The objective is a Fermi velocity of 2.77 ×10⁵ m/s for MnCoNiPt (Pmm2), to within 0.01 ×10⁵ m/s, by adjusting the biaxial strain in the (100) plane. Each run is a TPSS calculation in VASP. Structural relaxation was carried out in advance with PBEsol, not with the method used for the values reported here. Only the following settings can be evaluated: -0.5, 0, +0.5 and +1 %.

The first run, at 0 %, gives 2.86 ×10⁵ m/s. With the value too high and only one run available, the correct direction is unknown. A run at +1 % gives 2.99 ×10⁵ m/s. A linear estimate from the last two runs places the target near −0.69 %. The run is therefore made at −0.5 %, the closest available setting, and gives 2.77 ×10⁵ m/s. This is within the tolerance of the target, and the search ends.